## Searching among crystals that contain sulfur for a given Grüneisen parameter

The problem is to find which of 14 crystals that contain sulfur has a Grüneisen parameter of 1.6, within 0.1. The Grüneisen parameter is calculated with PBEsol in Quantum ESPRESSO, for one candidate at a time. Earlier calculations provide the formation energy for every candidate. These values are collected below.

```
candidate     structure  formation energy (eV/atom)
Ca4TeS3           Pm-3m                      -1.987
MgCdS2              R3m                      -1.022
CdHgS2              R3m                      -0.402
BeS         zinc blende                      -1.116
Y4Se3S            Pm-3m                      -1.918
CdZnS2              R3m                      -0.695
SiS2              I-42d                      -0.671
Mg5Se4S            Immm                      -1.301
Na3ScIn2S6         C2/m                      -1.192
K8SeS3            Pm-3m                      -1.083
Y3ScS4            Pm-3m                      -2.098
Pt4TeS3           I-42m                      -0.281
Cd2HgS3            P3m1                      -0.477
Mg2HgS3            P3m1                      -0.999
```

The choice is guided by a tendency seen in earlier results for crystals that contain sulfur: a higher formation energy mostly goes with a smaller Grüneisen parameter. The first candidate is SiS2. Its Grüneisen parameter comes out as 0.5. As the result is too low, we proceed to Y4Se3S, whose formation energy of -1.918 eV/atom is lower. The calculation gives 2.0. Since the value is too high, the next candidate should have a higher formation energy. We choose Na3ScIn2S6 (-1.192 eV/atom), which gives 1.4. Joining the last two results by a straight line, we expect the target at a formation energy of roughly -1.434 eV/atom. Among the candidates left, Mg5Se4S (-1.301 eV/atom) is nearest, and its result is 1.7. This meets the requirement, and the search is complete after four runs.